The task is to pick, from 11 crystals that contain nitrogen, the one whose mean nearest-neighbour distance is 2.2256 Å within 0.0100 Å. We work through the candidates one by one, using SevenNet-l3i5 in SevenNet. The table below gives the mean atomic mass of each candidate, which we know beforehand.

```
candidate,structure,mean atomic mass (u)
ZrHf4CN4,R3m,87.3
Mg3Zn3W2N8,Pm,46.8
Al3SbN2,P3m1,38.5
Sc3AlGa2N6,Cm,32.1
Al4PN3,Pm,22.6
Si3Ge2SnN8,C2,32.9
WMoN2,P4/mmm,77.0
GaIn2SbN2,P3m1,74.9
Sc3AlInN5,I4mm,34.7
MnCu3N,P4/mmm,51.9
GaCu2IN2,I-4m2,58.6
```

Earlier results tell us something helpful about crystals that contain nitrogen: those with a higher mean atomic mass mostly have a larger mean nearest-neighbour distance. We let this guide the search. We start with GaCu2IN2. The calculation gives 2.1821 Å. The result is below the target. Following the rule of thumb, we move to a higher mean atomic mass and choose GaIn2SbN2 (74.9 u), which gives 2.2277 Å. The search ends with GaIn2SbN2, at 2.2277 Å. That meets the target, and it needed two runs.